Target: a volume per atom of 15.31 Å³ (tolerance 0.20 Å³) for Au (fcc), adjusted through the share of Au replaced by Rh. Method: LDA, SIESTA. The computed settings are restricted to 0, 25, 50, 75 and 100 %.

A first run was made at 100 %. It gives 13.29 Å³. An end setting was used first and its value is too low. Only one side is left to search, and 50 % comes next, with 14.89 Å³. Moving on in the same direction to 25 % gives 15.82 Å³. The target of 15.31 Å³ lies between the results for the neighbouring settings 25 % and 50 %, but neither is within the tolerance. The closest is 50 %, with 14.89 Å³. Linear interpolation between the two results reaches the target at about 39 %.